Goal: find the thickness of a film with (100) faces at which the mean nearest-neighbour distance of Rh5Ru (C2/m) is 2.6328 Å, give or take 0.0020 Å. The calculations are done with PBEsol in Quantum ESPRESSO 7.5. The available settings are 5.7, 11.3, 17 and 22.7 Å, and no others can be run.

Starting at 5.7 Å, we get 2.6021 Å. The first run already used the setting at one end of the range, and the result came out too low. That leaves only the settings on one side, so the next run uses 17 Å, which gives 2.6278 Å.

Going further in the same direction, the run at 22.7 Å gives 2.6329 Å. That lands within the tolerance, so we are done after three runs.